### Locating the thickness of a film with (10-10) faces at which AlCu (R-3m) reached the desired work function

The question was at which thickness of a film with (10-10) faces the work function of AlCu (R-3m) would reach 4.335 eV, within 0.006 eV. Calculations with PBEsol in GPAW 26.7.0 were used to answer it. No settings other than 4.8, 5.6, 6.3 and 7.1 Å could be used for the runs.

A first run was made at 5.6 Å. It gave 4.452 eV. As the result lay above the target and the direction was not yet known, a second run was made at 6.3 Å. This gave 4.350 eV. Moving further in the same direction, to 7.1 Å, gave 4.334 eV, since the last step had not gone far enough. It fell within the tolerance, so the search stopped at this point.